The aim is to find, among 9 crystals that contain aluminium, a crystal with an effective electron mass of 0.314 mₑ within 0.020 mₑ. Candidates are calculated one after another with PBE+D4 in CP2K.

For each candidate, the band gap is already available from earlier calculations.

| candidate | structure | band gap (eV) |
|---|---|---|
| Al2SeS | R3m | 1.119 |
| Al2SbAs | P3m1 | 0.337 |
| K4LiAlF8 | C2/m | 5.823 |
| Al2SbAs | P-4m2 | 0.833 |
| Al2PN | Pmc2_1 | 0.603 |
| Al3SbAsP | Cm | 0.883 |
| AlPO4 | P6_3mc | 5.598 |
| Li2AlGaO4 | Pc | 4.016 |
| Al2InSb2As | P3m1 | 0.321 |

Within crystals that contain aluminium, those with a larger band gap have mostly shown a larger effective electron mass in earlier results, and this guides the search. The search begins with K4LiAlF8. Its effective electron mass is 0.612 mₑ. The result lies above the target. The next candidate therefore has a smaller band gap: Li2AlGaO4, at 4.016 eV, which gives 0.452 mₑ. Too high. A smaller band gap should help, so Al3SbAsP (0.883 eV) comes next and yields 0.325 mₑ. This crystal meets the target within the tolerance, which ends the search after three runs.